Choosing the biaxial strain in the (001) plane for a wanted mean nearest-neighbour distance of TiGeO4 (P-42_1m)

Which biaxial strain in the (001) plane brings the mean nearest-neighbour distance of TiGeO4 (P-42_1m) to 1.868 Å, within 0.002 Å? Rigid-ion Morse calculations in LAMMPS give the answer. Calculations can be done at -2.25, -1.5, -0.75 and 0 % and at no other settings.

The first run, at 0 %, gives 1.913 Å. The value so far is too high. Since stretching a crystal usually moves its atoms apart, the next run uses −1.5 %, which gives 1.887 Å. The linear estimate from the last two runs is about −2.60 %, so the next run is at −2.25 %, the nearest setting: 1.869 Å. With this result inside the tolerance, the search is complete.